At which share of W replaced by Mo does the formation energy of WS3 (P4/ncc) come to -0.4073 eV/atom, within 0.0030 eV/atom? We answered this with rev-vdW-DF2 calculations in VASP. Only 0, 25, 50, 75 and 100 % are available as settings for the runs.

We started at 100 %. This gives -0.4670 eV/atom. The first run, at one end of the range of settings, gave a value below the target. All remaining settings lay on one side of it. We therefore ran 50 % next, which gave -0.4383 eV/atom. The step was in the right direction but too short. A run at 25 % gives -0.4236 eV/atom. The target was not yet reached, so we went on to 0 %. It gives -0.4091 eV/atom. This is within the tolerance, and the search ends.